### Searching crystals that contain aluminium for a target minimum direct gap

One candidate at a time, GLLB-SC calculations in GPAW give the minimum direct gap of 16 crystals that contain aluminium, until one reaches 2.758 eV within 0.400 eV. A relaxation with r2SCAN preceded these calculations and fixed the structures. Below, the mean atomic mass is listed for each candidate. These values are already known.

| candidate | structure | mean atomic mass (u) |
|---|---|---|
| Sc3AlN4 | C2/m | 27.23 |
| AlInSbP | Pmm2 | 73.63 |
| ZnAl2SnN4 | Pm | 36.76 |
| Al2AsP | P-4m2 | 39.96 |
| AlBN2 | P3m1 | 16.45 |
| ZnAlInTe2S2 | C2 | 75.21 |
| Al3GaSb2As2 | Pm | 68.00 |
| AlF3 | R-3c | 20.99 |
| BaAlBO3F2 | P-62c | 32.64 |
| AlAgSe2 | I-42d | 73.20 |
| Al3InSb4 | Amm2 | 85.35 |
| AlGaS3 | Cc | 38.58 |
| Al3GaIn2As3P3 | Cm | 58.17 |
| Ga3AlAs4 | P3m1 | 66.98 |
| AlInSbP | R3m | 73.63 |
| Al3B5N8 | Cm | 15.44 |

Earlier results for crystals that contain aluminium show that those with a higher mean atomic mass mostly have a smaller minimum direct gap. This guides the choice among the candidates.

Starting with AlGaS3, we obtain a minimum direct gap of 4.059 eV. This is too high, so a crystal with a higher mean atomic mass is next: Al3GaIn2As3P3, with 58.17 u. It gives 2.329 eV. The last value is too low. A lower mean atomic mass points to Al2AsP, at 39.96 u, which gives 2.542 eV. With a value this close to the target of 2.758 eV, this crystal is the answer, found after three runs.